At which biaxial strain in the (001) plane does Ca2GeO4 (I4/mmm) attain a volume per atom of 11.873 Å³, within a tolerance of 0.020 Å³? Calculations with PET-OMat-S in UPET are used to answer this. Runs can be carried out at -1.5, -0.75, 0, +0.75 and +1.5 % only.

At 0 %, the starting point, the calculation returns 12.092 Å³. At this stage the result is too high. It is known that stretching a crystal usually gives it more volume. The search therefore moves to −0.75 %, where the calculated value is 11.975 Å³. A straight line through the last two runs reaches the target at about −1.40 %. The nearest available setting is −1.5 %, which gives 11.860 Å³. This result is within the tolerance, and the search ends after three runs.